**PdSbSe (P2_13): mean nearest-neighbour distance controlled by share of Se replaced by Te**

For PdSbSe (P2_13), the share of Se replaced by Te is sought at which the mean nearest-neighbour distance comes to 2.61 Å (within 0.01 Å). The runs use PBEsol in VASP 6.6.1. The accessible settings are limited to 0, 25, 50, 75 and 100 %.

First run: 50 %, giving 2.65 Å. The result exceeds the target. A second run, at 0 %, shows the direction and gives 2.61 Å. That is within the tolerance. The search stops here, after two runs.